Finding the pressure that gives Sc2GeTe2Se2 (R3m) the wanted lattice parameter c

This entry tracks the search for the pressure that brings the lattice parameter c of Sc2GeTe2Se2 (R3m) to 44.061 Å, within 0.090 Å, using LDA calculations in CP2K. Runs exist for 0, 1, 2 and 3 GPa and for no other settings.

At 2 GPa, the first result is 44.340 Å. The value so far is too high. Since pressure usually shortens the lattice parameters, the next setting to try is 3 GPa, which gives 43.876 Å. Between the neighbouring settings 2 GPa and 3 GPa the result passes the target of 44.061 Å, but both miss it by more than the tolerance. So no setting fits. The closest one is 3 GPa, with 43.876 Å, and a straight line between the two results crosses the target at about 2.6 GPa.